Task: among 12 crystals of three elements, locate one whose maximum zone-centre phonon frequency without LO shift lies within 20.0 cm⁻¹ of 267.1 cm⁻¹. Each candidate gets its own PBE+D3(BJ) calculation in CP2K. Below, the table gives each candidate with its volume per atom from earlier calculations.

\begin{tabular}{lrr}
\hline
candidate & structure & volume per atom (Å³) \\
\hline
Cd2TeS & P3m1 & 29.816 \\
AlAgSe2 & I-42d & 24.452 \\
Al3SbAs2 & I-4m2 & 24.773 \\
ZnHgI4 & P-4m2 & 38.380 \\
NaHgAs & P4/nmm & 23.225 \\
Zn4TeS3 & Cm & 21.636 \\
In2TlP3 & P3m1 & 26.470 \\
KBiO3 & R-3c & 15.355 \\
In5As4P & I-4 & 28.229 \\
In2SeS & R3m & 27.785 \\
LiGaO2 & R-3m & 8.991 \\
BiSbSe3 & R3m & 27.363 \\
\hline
\end{tabular}

Within crystals of three elements, earlier results show that a larger volume per atom mostly means a lower maximum zone-centre phonon frequency without LO shift. The search relies on this rule for these crystals only.

KBiO3 goes first, with a maximum zone-centre phonon frequency without LO shift of 587.3 cm⁻¹. The result lies above the target. Next is Cd2TeS, whose volume per atom is larger (29.816 Å³), and it yields 256.9 cm⁻¹. That matches 267.1 cm⁻¹, and the search ends with this crystal after two runs.